Adjusting pressure to reach a set volume per atom for NbAu2 (P6/mmm)

The volume per atom of NbAu2 (P6/mmm) is to be brought to 17.7 Å³ (tolerance 0.1 Å³) by varying the pressure. Each run uses LAK in VASP 6.6.1. Only the following settings are open for runs: 0, 4, 8 and 12 GPa.

Starting at 8 GPa, the result is 17.3 Å³.

With the value too low, 4 GPa is taken next, since pressure lowers the volume per atom. Obtained: 17.7 Å³.

That meets the target 17.7 Å³ within tolerance. Search stopped after two runs.